Which of 11 crystals that contain gallium has an effective hole mass of 0.15 mₑ, within 0.01 mₑ? We calculate the effective hole mass one candidate at a time with r2SCAN+rVV10 in VASP. A relaxation with PBE+D3(BJ) provides the crystal structures for these calculations.

The following table collects the band gap of the candidates from earlier calculations.

```
candidate    structure  band gap (eV)
Al3GaTe2SeS       P3m1          0.964
Ga2InSe2S           Cm          1.213
Ga2SeS            P3m1          1.550
GaTlS2           P-6m2          0.579
AlGaCl6             C2          4.227
Ga6In2TeSe7       P3m1          0.770
GaS             P6_3mc          1.798
GaIn3Se4          P3m1          0.704
GaBP2              R3m          0.542
GaIn3Te2Se2       P3m1          0.572
GaIn5Te2Se4         Cm          0.457
```

Earlier results for crystals that contain gallium show that those with a larger band gap mostly have a larger effective hole mass, and this guides the choice.

The first candidate is Al3GaTe2SeS, and its effective hole mass comes out at 0.29 mₑ. The result is too high, so we move to a crystal with a smaller band gap: GaTlS2, with 0.579 eV. It gives 0.21 mₑ. The last value lies above the target, so the next candidate needs a smaller band gap. We choose GaIn5Te2Se4 (0.457 eV), which gives 0.15 mₑ. This crystal meets the criterion, and the search closes.